## Searching crystals that contain oxygen for a chosen density

Here the question is which of 11 crystals that contain oxygen reaches a density of 5.0 g/cm³, within 0.3 g/cm³. The candidates are calculated with PBE+D3(BJ) in the unnamed plane-wave code, one at a time. The mean atomic mass is already known for every candidate and is listed in the table below.

```
candidate  structure  mean atomic mass (u)
PbO             Pbcm                 111.6
HfO2        fluorite                  70.2
LaTaNO2         Imma                  73.2
P2Se2O          P4mm                  47.2
CoO              R3m                  37.5
BaTiO3          Amm2                  46.6
CrO2        P6_3/mmc                  28.0
EuO        rock salt                  84.0
Al2O3       P6_3/mmc                  20.4
OsO2       CdI2 type                  74.1
SiO2            C2/m                  20.0
```

Earlier results for crystals that contain oxygen show that those with a higher mean atomic mass mostly have a higher density, and this guides the choice of candidates. Our first choice is Al2O3, and its density turns out to be 3.3 g/cm³. As the value falls short of the target, a crystal with a higher mean atomic mass is chosen next. This is CoO, at 37.5 u, and the result is 5.2 g/cm³. This crystal therefore meets the target, and the search stops after two runs.